This search asks at which biaxial strain in the plane normal to [111] the shortest interatomic distance of HfC (rock salt) reaches 2.351 Å, within 0.002 Å. PBE calculations in the unnamed plane-wave code answer it. Runs exist only at the following settings: -2.5, -2.08, -1.67, -1.25, -0.83, -0.42, 0, +0.42, +1.25, +1.67, +2.08 and +2.5 %.

At 0 %, the first calculation yields 2.326 Å. The current value is too low, and stretching a crystal usually moves its atoms apart. The search therefore continues with +1.25 %, where it finds 2.340 Å. Drawing a straight line through the last two results, we expect the target at about +2.23 %. The run at +2.08 %, the nearest option, yields 2.350 Å. This value falls within the tolerance of the target, so the search ends here after three runs.